Search among 11 crystals of space group C2/m for a bulk modulus of 58.0 GPa, tolerance 7.0 GPa. Method: MACE-MPA-0 in MACE, one candidate per run.

Earlier runs already give the mean nearest-neighbour distance for all candidates. See the table.

| candidate | mean nearest-neighbour distance (Å) |
|---|---|
| Co3Ni2Si10 | 2.3182 |
| CdBiS2I | 2.6870 |
| Sc2AlIn2N5 | 2.1869 |
| CoNi2Pt | 2.5307 |
| Ba2SrCa15 | 3.9521 |
| Ni3Pd2 | 2.5484 |
| Fe2Ni3 | 2.4816 |
| Co4PtSi10 | 2.3197 |
| Y3Sc2InN6 | 2.3123 |
| AlGa2Ag3O6 | 2.0058 |
| Al6Co | 2.5835 |

The choice follows a trend seen in earlier results. For crystals of space group C2/m, those with a larger mean nearest-neighbour distance mostly have a lower bulk modulus.

1. Start: Sc2AlIn2N5, with a bulk modulus of 183.7 GPa.
2. Too high. Next is a crystal with a larger mean nearest-neighbour distance: CdBiS2I, at 2.6870 Å. It gives 26.2 GPa.
3. A straight line through the last two results puts the target at a mean nearest-neighbour distance of about 2.5860 Å. Of those left, Al6Co comes nearest (2.5835 Å). It gives 103.1 GPa.

Summary after three runs: the wanted crystal should have a mean nearest-neighbour distance from 2.5835 Å to 2.6870 Å. This estimate comes from the results and the search rule. No remaining candidate fits the interval. The best result was 26.2 GPa, for CdBiS2I.